Screening crystals of space group I4/mmm that contain sulfur by density

Among 10 crystals of space group I4/mmm that contain sulfur, we look for one with a density of 6.4 g/cm³, to within 0.1 g/cm³. Each candidate is calculated in turn with PBE, using CP2K 2026.2.

The table below lists the known mean atomic mass of each candidate.

```
candidate  mean atomic mass (u)
La2CuS4                   67.09
CdPb2SeS2                111.65
Sn5Te4S                  113.60
SnPb2SeS2                112.70
MgPb2SeS2                 96.97
Nb2S5                     49.44
Pb3Se2S                  135.27
La3Te2S                  117.33
Sn3Te2S                  107.23
Ge3Se2S                   67.98
```

Earlier results for crystals of space group I4/mmm that contain sulfur show that those with a higher mean atomic mass mostly have a higher density, and this guides the choice.

First we calculate SnPb2SeS2 and obtain 6.8 g/cm³.

We are above the target, so we move to a lower mean atomic mass and take CdPb2SeS2 (111.65 u). The result is 7.1 g/cm³.

The result for CdPb2SeS2 moved away from the target, against the rule of thumb, so the mean atomic mass is not all that counts. We continue with the search. Since the value is too high, we pick a candidate with a lower mean atomic mass. That is MgPb2SeS2, at 96.97 u, which yields 6.3 g/cm³.

That matches the target of 6.4 g/cm³, so this crystal is the one sought.